This entry determines, by PBE calculations in Quantum ESPRESSO, the strain along [0001] under uniaxial stress at which ScAl2BiO6 (R3) attains a uniaxial stress of −1.709 GPa within 0.300 GPa. Calculations can be done at -1.6, -0.8, +0.8 and +1.6 % and at no other settings.

The first run, at −1.6 %, gives −3.398 GPa.

The value so far is too low. Since more stretching needs more tensile stress, I move to −0.8 %, which gives −1.683 GPa.

This meets the target of −1.709 GPa within the tolerance, so no further run is needed.

If I interpolate between the runs, exactly −1.709 GPa falls at roughly −0.812 %.